We searched among 8 crystals of space group C222 for one with a shear modulus of 135.1 GPa, within 4.0 GPa, calculating the shear modulus with PBEsol in the unnamed code for one candidate at a time.

Earlier calculations provide the formation energy for each candidate, and these values are collected in the following table.

| candidate | formation energy (eV/atom) |
|---|---|
| Ti2TaSi4Ge2 | −0.568 |
| Ti2MoSi4Ge2 | −0.564 |
| Ti2VSi4Ge2 | −0.553 |
| W2MoSi6 | −0.450 |
| Mn2TeSe | −0.124 |
| Ti2NbSi4Ge2 | −0.597 |
| AlGa2In3As6 | −0.258 |
| TaNb2Ge6 | −0.407 |

Among crystals of space group C222, earlier results indicate that a higher formation energy is mostly accompanied by a lower shear modulus. This relation was used to select the next candidate. The search started with Ti2VSi4Ge2, whose shear modulus comes out as 128.9 GPa. As the value lies below the target, the search continued with Ti2TaSi4Ge2, which has a lower formation energy of −0.568 eV/atom and gives 131.7 GPa. The crystal thus meets the target of 135.1 GPa within the tolerance and is the one the search was aimed at.